Finding the pressure at which Sc2AlInN4 (Pmmm) has a given lattice parameter c

We want the lattice parameter c of Sc2AlInN4 (Pmmm) to be 6.1583 Å, within 0.0070 Å. The question is which pressure gives this. Calculations with PET-MAD-S 1.6 in UPET 0.3.1 answer it. The allowed settings are 0, 5, 10, 15 and 20 GPa. We cannot run a calculation at any other setting.

The first setting is 0 GPa. The value there is 6.2987 Å. We have a value that is too high. It is known that pressure usually shortens the lattice parameters. This points to 5 GPa as the next setting. That run gives 6.2523 Å. A straight line through the last two runs reaches the target at about 15.1 GPa. The nearest setting available is 15 GPa. It gives 6.1721 Å. The last step went the right way, but not far enough. So the next run is at 20 GPa, further on. It gives 6.1369 Å. The settings 15 GPa and 20 GPa are neighbours. The target 6.1583 Å lies between their results, but neither result is within the tolerance. The closest is 15 GPa, with 6.1721 Å. A straight line between the two results reaches the target at about 17.0 GPa.